Our question: at what strain along [010] under uniaxial stress does the density of Pt2TeSeS2 (C2/m) reach 8.43 g/cm³, within 0.01 g/cm³? We answer it with r2SCAN+D3(BJ) calculations in VASP. Runs are possible at -1, -0.5, 0, +0.5 and +1 %, and at no other setting.

The first run is at -0.5 %. It gives 8.37 g/cm³. The result lies below the target. One run gives no direction, so we test 0 %. That gives 8.40 g/cm³. From a straight line through the last two results, we expect the target near +0.50 %. The nearest setting on offer is +0.5 %. There we get 8.44 g/cm³. The search ends here. 8.44 g/cm³ at +0.5 % meets the target of 8.43 g/cm³.